For NiB (Cmcm), the biaxial strain in the (100) plane is sought that gives a density of 7.435 g/cm³, with a tolerance of 0.010 g/cm³. All runs use AM05 in VASP 6.6.1. The protocol allows calculations at -3.6, -2.4, -1.2 and 0 % and at no intermediate or further settings.

Run 1, at 0 %, gives 7.395 g/cm³. At this stage the result is too low, and stretching a crystal usually lowers its density. Setting −1.2 % is therefore run next. It gives 7.460 g/cm³. Settings −1.2 % and 0 % are neighbours, and the target of 7.435 g/cm³ lies between their results. Neither result is acceptable. The closest is that for −1.2 %, namely 7.460 g/cm³, and linear interpolation between the two suggests the target would be met at about −0.7 %.